# Finding a crystal with the wanted elastic constant C13 among crystals of space group I-4m2 that contain germanium

I was looking for one among 8 crystals of space group I-4m2 that contain germanium with an elastic constant C13 of 89.23 GPa, to within 3.00 GPa. Each candidate was calculated in turn in the unnamed plane-wave code using PBEsol. Earlier calculations had given the mean nearest-neighbour distance for every candidate, listed below.

| candidate | mean nearest-neighbour distance (Å) |
|---|---|
| PdSiGe | 2.596 |
| PdPtGe | 2.516 |
| SiGeSn2O8 | 1.761 |
| LaTaSiGeO8 | 1.788 |
| Si4GeC5 | 1.897 |
| Hf2SiGeO8 | 1.761 |
| Ti2SiGeO8 | 1.733 |
| BaMgAgGe2 | 2.796 |

I relied on a trend seen in earlier results for crystals of space group I-4m2 that contain germanium: a larger mean nearest-neighbour distance mostly came with a lower elastic constant C13. I started with SiGeSn2O8, which gave 138.50 GPa. That was too high, so I took a crystal with a larger mean nearest-neighbour distance next: PdPtGe, with a mean nearest-neighbour distance of 2.516 Å. It gave 160.82 GPa. The step to PdPtGe led away from the target, against expectation, so the mean nearest-neighbour distance did not tell the whole story. The search continued. Since the value was too high, I went for BaMgAgGe2, with a larger mean nearest-neighbour distance of 2.796 Å. It came out at 38.01 GPa. The last two points, on a straight line, pointed to a mean nearest-neighbour distance of about 2.679 Å. Among the remaining crystals, PdSiGe with 2.596 Å was closest. It gave 90.10 GPa. That matched the target of 89.23 GPa within the tolerance, which made this crystal the answer.